### Finding the biaxial strain in the plane normal to [001] that gives GeTe (R3m) a target volume per atom

The question here is at which biaxial strain in the plane normal to [001] the volume per atom of GeTe (R3m) reaches 28.84 Å³, within 0.05 Å³. We answer it with r2SCAN calculations in the unnamed code. Runs can be done at -2.84, -1.56, -0.8, -0.71, 0, +0.61, +2.25, +3.06, +3.49 and +3.81 %, but not at any setting in between or beyond.

At 0 %, the first result is 27.99 Å³.

Physics helps here: stretching a crystal usually gives it more volume. As the current value is too low, we move to +3.06 %. The result is 28.82 Å³. This lies within the tolerance, and we stop here after two runs.